We searched 16 crystals that contain tin for a band gap of 1.957 eV within 0.080 eV, calculating one candidate at a time with HSE06 in VASP. The geometries come from an earlier r2SCAN+rVV10 relaxation.

The known mean atomic mass of each candidate:

```
candidate,structure,mean atomic mass (u)
Sn2Te2SeS,P3m1,100.61
SnS,zinc blende,75.38
Sn3Sb6Te7Se5,P1,113.08
Sn5PbO8,P-1,66.34
Ge4Sn4SeS7,P1,66.80
GeSnSe2,Pmc2_1,87.32
ZrSn2Se3S3,Cm,73.53
GeSnO4,P-3m1,42.56
HfPt2SnSe8,P2/m,109.93
Sn8Te5S3,Cm,105.24
Si3SnO6,R-3,29.90
Sn2SeS,Pmn2_1,87.11
Ge4SnTe4Se,R3m,99.86
TiSn2Se3S3,Cm,68.71
GeSnO2,P4mm,55.83
SnPbBr2O2,P4mm,86.29
```

The choice is guided by earlier results for crystals that contain tin: where the mean atomic mass is higher, the band gap is mostly smaller.

Starting with Sn2SeS, the band gap comes out as 1.050 eV. Below the target, hence Ge4Sn4SeS7 next, whose mean atomic mass of 66.80 u is lower. Result: 1.456 eV. A straight line through the last two results puts the target at a mean atomic mass of about 41.74 u. Closest among those left is GeSnO4 (42.56 u), which gives 3.668 eV. A linear estimate from the last two results points to a mean atomic mass near 61.31 u, so we take Sn5PbO8 (66.34 u), the nearest remaining, and get 1.968 eV. The target, 1.957 eV, is met within tolerance, so the search ends with this crystal after four runs.